At which biaxial strain in the (0001) plane does the isotopically pure lattice thermal conductivity at 300 K of GeC (wurtzite) come to 958.9 W/(m K), within 10.0 W/(m K)? Calculations with PET-OMAD-S+D3(BJ) in UPET answer this. Only the settings -1, 0, +1 and +2 % are available for this search.

The first run, at 0 %, gives 912.7 W/(m K). This is below the target. One run does not show which way to move, so a second run follows at +2 %. It gives 741.2 W/(m K).

A linear estimate from the last two runs puts the target near -0.5 %. The run at -1 %, the closest setting available, gives 953.4 W/(m K). This result is close enough to 958.9 W/(m K), and the search ends after three runs.